# Matching a wanted Debye temperature within a set of crystals that contain phosphorus

Among 16 crystals that contain phosphorus, one with a Debye temperature of 215 K, within 10 K, is sought. Calculations with PBEsol in VASP are run one candidate at a time. The volume per atom of every candidate is known from earlier calculations. We list them below.

```
candidate,structure,volume per atom (Å³)
AlGa2Sb2P,P3m1,25.93
Ta4AsP3,C2,15.86
In4Sb3P,P-43m,32.13
Al4GaSb3P2,R3m,25.41
Al2GaInP4,P-42m,21.50
BPS4,I-4,18.50
In2PN,P-4m2,20.02
VIn2PO8,Amm2,12.87
Ba2SbPO6,Fm-3m,13.10
BaZn2P2,I4/mmm,20.63
In3SbAsP,Pm,29.25
NbP,NiAs type,15.74
Al2AsP,P-4m2,21.65
RbK3ZnP2,R3m,34.36
BP,wurtzite,11.55
AlIn5As2P4,Pmm2,25.37
```

Among crystals that contain phosphorus, a larger volume per atom mostly goes with a lower Debye temperature. This follows from earlier results and guides the search. The first candidate is Al2AsP. Its Debye temperature comes out at 443 K. This is too high, so the next candidate has a larger volume per atom: In3SbAsP, with 29.25 Å³. It gives 233 K. By a linear estimate, the target needs a volume per atom of about 29.90 Å³. Among the remaining crystals, In4Sb3P is closest at 32.13 Å³. Its result is 210 K. The result is close enough to the target of 215 K. This crystal is the answer, found after three runs.